At which strain along the line at right angles to a shortest lattice vector under uniaxial stress does C (single layer) attain a maximum zone-centre phonon frequency without LO shift of 1565 cm⁻¹ within 3 cm⁻¹? I address this question with PBEsol in VASP 6.6.1. Only the settings 0, +1.2, +2.4 and +4.8 % could be computed, so the answer has to be chosen from among them.

I start at +4.8 % and obtain 1514 cm⁻¹. My first result, obtained at one limit of the settings, was below the target. With only one direction left to explore, I ran +1.2 % next and obtained 1567 cm⁻¹. The result agrees with 1565 cm⁻¹ within the tolerance, which concluded the search. In total I made two runs. I estimate by interpolation between the runs that 1565 cm⁻¹ exactly is reached at about +1.34 %.